Using VASP with PBEsol, we search for the biaxial strain in the (0001) plane at which the band gap of SiO2 (P3_221) equals 5.648 eV within 0.007 eV. The set of available settings is limited to -1, 0, +1 and +2 %.

Starting at +2 %, we obtain 5.603 eV. At the extreme setting the value is too low. With no setting further out to try, the search has to continue on the opposite side, and 0 % is the next candidate. Its result is 5.696 eV. From a straight line through the two most recent points, the target lies near +1.0 %. At +1 %, the nearest available setting, the result is 5.649 eV. As this falls within the tolerance, we stop the search, having made three runs in total.

Below is a summary of all the runs, kept in the order in which they were made.

| strain (%) | band gap (eV) |
|---|---|
| 2 | 5.603 |
| 0 | 5.696 |
| 1 | 5.649 |